Problem: find the biaxial strain in the (111) plane for which the calculated density of ScRu (CsCl type) lies within 0.010 g/cm³ of 7.262 g/cm³. Method: PBE, in Quantum ESPRESSO 7.5. Only the following settings are available for runs: 0, +1, +2 and +3 %.

The first run, at 0 %, gives 7.328 g/cm³. The value so far is too high. Since stretching a crystal usually lowers its density, the next setting should be +1 %. The run at +1 % gives 7.259 g/cm³. The value falls within the tolerance, so no further runs are needed. In all, the search took two runs. If we interpolate between the runs, we find that 7.262 g/cm³ itself would be reached near +0.96 %.